Among 9 crystals of space group C2 that contain oxygen, we look for a mean nearest-neighbour distance of 1.87 Å, within 0.01 Å, by computing one candidate at a time with PET-OMat-S in UPET 0.3.1.

The table below lists the mean atomic mass, which we know in advance for all candidates.

| candidate | mean atomic mass (u) |
|---|---|
| Mg2WMoO8 | 38.0 |
| KCrAs2O7 | 32.1 |
| YScSi2O7 | 27.5 |
| HfSi2O6 | 36.7 |
| TiSi2O6 | 22.2 |
| V2MnCdO7 | 34.7 |
| Ti2SiO6 | 24.4 |
| Li2AlInW4O16 | 47.8 |
| Hf2SnO6 | 63.5 |

We select candidates using earlier results for crystals of space group C2 that contain oxygen, in which a higher mean atomic mass mostly accompanies a larger mean nearest-neighbour distance.

We start with V2MnCdO7 and obtain a mean nearest-neighbour distance of 1.82 Å. Since the result is too low, the next candidate has a higher mean atomic mass. Mg2WMoO8 (38.0 u) gives 1.87 Å. With this result inside the tolerance, the search identifies this crystal and concludes after two runs.